For YInN2 (C2/m), we seek the strain along [100] under uniaxial stress that brings the volume per atom to 13.57 Å³, allowing a deviation of 0.01 Å³. The values come from VASP 6.6.1 calculations with PBEsol. Calculations are available at -2, -1, 0, +1 and +2 % and at no other settings.

The search opens with a run at 0 %, which gives 13.50 Å³.

With the current result too low, the next step follows from the fact that stretching a crystal usually gives it more volume. That step is +1 %, and its value is 13.57 Å³. Here the result agrees with the target of 13.57 Å³ to within the tolerance, and the search closes after two runs.